# Finding the share of Se replaced by S that gives GeSnSe4 (P2/m) a chosen mean nearest-neighbour distance

Goal of this search: a mean nearest-neighbour distance of 2.46 Å for GeSnSe4 (P2/m), with a tolerance of 0.01 Å. The setting varied is share of Se replaced by S. Calculations use PBE+D3(BJ) in VASP 6.6.1. Each run must use one of the listed settings. These are 0, 25, 50, 75 and 100 %.

Run one is at 75 %. It yields 2.49 Å. Too high, then. With one run, the direction is not yet clear. We try 50 % next and get 2.52 Å. The result moved away from the target. Next is 100 %, on the other side. It gives 2.46 Å. That is close enough to 2.46 Å. The search stops after three runs.

Below, the same runs are shown as a table, from first to last.

| share replaced (%) | mean nearest-neighbour distance (Å) |
|---|---|
| 75 | 2.49 |
| 50 | 2.52 |
| 100 | 2.46 |